Selecting the pressure for a given lattice parameter a in AgGaS2 (I-42d)

The aim is to determine the pressure at which the lattice parameter a of AgGaS2 (I-42d) reaches 5.627 Å to within 0.004 Å. The question is addressed through calculations with PBEsol in the unnamed plane-wave code. Runs were possible at 0, 1, 2 and 4 GPa only, and the discussion below is confined to these settings.

As a starting point, the calculation at 0 GPa gives 5.652 Å. At 1 GPa, the calculation gives 5.630 Å. This setting was selected because the preceding value was too high and because pressure usually shortens the lattice parameters. As this value is within the tolerance of the target, the search is concluded, having required two runs in total.